We wanted to find the isotropic strain at which La2O3 (P-3m1) had a band gap of 3.60 eV, give or take 0.01 eV. For that we ran PBEsol in the unnamed code. Only the settings -5.33, -4.99, -4.04, -3.31 and 0 % are admissible for the calculations.

We started at 0 % and got 3.77 eV.

That first run, at the outermost setting, gave a value that was too high. Nothing lay past it, so we went the other way to −3.31 %, and the result was 3.73 eV.

The direction was right but the step was too short. The next run, further on at −4.04 %, gave 3.68 eV.

The linear estimate from the last two runs put the target at about −5.21 %, so we went to −5.33 %, the nearest available setting. That gave 3.57 eV.

Going by a straight line through the two latest results, the target sat at roughly −4.98 %. The closest setting on offer was −4.99 %, which came out at 3.60 eV.

That fell inside the tolerance, and we were done after five runs.

Here are all the runs we just went through, in the order we did them.

| strain (%) | band gap (eV) |
|---|---|
| 0 | 3.77 |
| −3.31 | 3.73 |
| −4.04 | 3.68 |
| −5.33 | 3.57 |
| −4.99 | 3.60 |